# Search among crystals that contain antimony for a target bulk modulus

The question is which of 13 crystals that contain antimony has a bulk modulus equal to 37.4 GPa to within 2.0 GPa. Candidates are calculated one after another with r2SCAN, using the unnamed code. The mean nearest-neighbour distance of each candidate, known from earlier calculations, is listed below.

<table>
<tr><th>candidate</th><th>structure</th><th>mean nearest-neighbour distance (Å)</th></tr>
<tr><td>Al2Ga2SbAs2P</td><td>P2</td><td>2.4493</td></tr>
<tr><td>BaCa3Sb2O</td><td>I4mm</td><td>2.7757</td></tr>
<tr><td>In3Sb2P</td><td>I-4m2</td><td>2.7193</td></tr>
<tr><td>InCu2Sb</td><td>P-6m2</td><td>2.5977</td></tr>
<tr><td>ZnSiSbAs</td><td>I2_12_12_1</td><td>2.4660</td></tr>
<tr><td>BiSb7</td><td>R3m</td><td>2.9270</td></tr>
<tr><td>Al2InSbAs2</td><td>P3m1</td><td>2.5494</td></tr>
<tr><td>Al6Sb3AsP2</td><td>P31m</td><td>2.4700</td></tr>
<tr><td>PdSb</td><td>NiAs type</td><td>2.7600</td></tr>
<tr><td>Ga4Sb2AsP</td><td>Pm</td><td>2.4660</td></tr>
<tr><td>ZnCdSb4</td><td>F222</td><td>2.7785</td></tr>
<tr><td>K2NaSbS4</td><td>I-42m</td><td>2.6306</td></tr>
<tr><td>In4SbAsP2</td><td>Cm</td><td>2.6043</td></tr>
</table>

For crystals that contain antimony, earlier results indicate that mean nearest-neighbour distance and bulk modulus mostly move in opposite directions: a larger mean nearest-neighbour distance goes with a lower bulk modulus. This relation is used to select candidates. For InCu2Sb, the first crystal calculated, the bulk modulus comes out as 88.0 GPa. Above target. Selecting a larger mean nearest-neighbour distance: BiSb7, mean nearest-neighbour distance 2.9270 Å, result 32.8 GPa. Since the value falls short of the target, the search moves to a smaller mean nearest-neighbour distance. ZnCdSb4, at 2.7785 Å, gives 36.4 GPa. This is the crystal that was looked for. No further candidates are examined.